A crystal of required minimum direct gap, sought among crystals that contain germanium

Candidates are drawn from 12 crystals that contain germanium, and for each in turn the minimum direct gap is calculated with HSE03 in VASP 6.6.1. The aim is a value of 2.50 eV, within 0.10 eV. The crystal structures had previously been relaxed with PBE. The known mean atomic masses of the candidates are as follows.

<table>
<tr><th>candidate</th><th>mean atomic mass (u)</th></tr>
<tr><td>Zn2GeSnN4 (Pc)</td><td>47.3</td></tr>
<tr><td>SiGe3 (R-3m)</td><td>61.5</td></tr>
<tr><td>HfGeO3 (Amm2)</td><td>59.8</td></tr>
<tr><td>SiGe (Pmm2)</td><td>50.4</td></tr>
<tr><td>Si3Ge3N8 (P-6)</td><td>29.6</td></tr>
<tr><td>Sc2GeTe4 (I-4m2)</td><td>96.1</td></tr>
<tr><td>HfGeO4 (Cmmm)</td><td>52.5</td></tr>
<tr><td>Si5Ge (P31m)</td><td>35.5</td></tr>
<tr><td>ZrGeO4 (Cmmm)</td><td>38.0</td></tr>
<tr><td>TiGeO4 (Pnc2)</td><td>30.7</td></tr>
<tr><td>Sc2GeTe2Se2 (Imm2)</td><td>82.2</td></tr>
<tr><td>MgGeN2 (P3m1)</td><td>31.2</td></tr>
</table>

In earlier results for crystals that contain germanium, those with a higher mean atomic mass have mostly shown a smaller minimum direct gap. The search makes use of this.

Starting with SiGe, one obtains 1.02 eV. The value lies below the target, so Si3Ge3N8, whose mean atomic mass of 29.6 u is lower, is calculated next, giving 4.28 eV. Linear estimation from the last two results points to a mean atomic mass near 41.0 u. ZrGeO4, whose mean atomic mass is 38.0 u, is the closest left, and it gives 2.67 eV. With the result above the target, Zn2GeSnN4 follows, having a mean atomic mass of 47.3 u, which is higher. Its result is 1.68 eV. The search ended without a match. On the results so far and the rule that guided the search, the wanted crystal should have a mean atomic mass between 38.0 u and 47.3 u, but none of the untried candidates falls within that range. The closest result was that of ZrGeO4, at 2.67 eV.